At which biaxial strain in the (001) plane does the volume per atom of Si2GeO6 (C2) come to 14.40 Å³? The answer is found by calculations with rigid-ion Morse in LAMMPS. A deviation of up to 0.06 Å³ is accepted. Calculations are restricted to the settings -2.4, -1.2, 0, +1.2 and +2.4 %.

The search starts at -2.4 %. The result is 13.15 Å³. The current value is too low. It is known that stretching a crystal usually gives it more volume. The search therefore moves to 0 %, which gives 13.74 Å³. A straight line through the last two runs reaches the target at about +2.7 %. The nearest available setting is +2.4 %. The run at +2.4 % gives 14.37 Å³. The target of 14.40 Å³ is reached within the tolerance. The search stops after three runs.